**Matching a target effective hole mass among crystals of three elements**

This search looked for a crystal among 11 crystals of three elements whose effective hole mass came to 0.246 mₑ within 0.050 mₑ, calculating each candidate in turn with WC in GPAW.

Before the search, the minimum direct gap of each candidate was known from earlier calculations. The values were these.

```
candidate                 minimum direct gap (eV)
YGaN2 (R-3m)                                1.901
Mg4PCl5 (P-62m)                             2.774
AlB2N3 (Imm2)                               3.148
Al2SbAs (P-4m2)                             0.643
YGaO3 (cubic perovskite)                    3.375
TiSi5N8 (F-43m)                             3.174
Ga3As2P (P3m1)                              0.661
KSnAs (P6_3mc)                              0.463
CsInS2 (I4/mcm)                             2.102
SrAsH (R3m)                                 1.528
SnSiO4 (P-4m2)                              1.821
```

In earlier results for crystals of three elements, those with a larger minimum direct gap had mostly shown a larger effective hole mass. The candidates were selected on this basis.

The search started with CsInS2, for which the result was 0.683 mₑ.

A result that high called for a smaller minimum direct gap. The next candidate, SrAsH, with a minimum direct gap of 1.528 eV, gave 0.233 mₑ.

This crystal met the tolerance, and the search stopped after two runs.